We determine the thickness of a film with (100) faces at which the density of states near the Fermi level of NbWSi4 (C2/m) reaches 0.9 states/eV per atom to within 0.1 states/eV per atom, using PBE calculations performed with GPAW 26.7.0. In the present work, only the settings 4, 8, 12.1 and 16.1 Å were accessible to calculation.

An initial calculation at 12.1 Å yields 0.5 states/eV per atom.

This value is too low, and since a single run does not indicate the direction of change, a second run is made at 4 Å. It gives 0.9 states/eV per atom. This value lies within the tolerance, and the search therefore ends after two runs.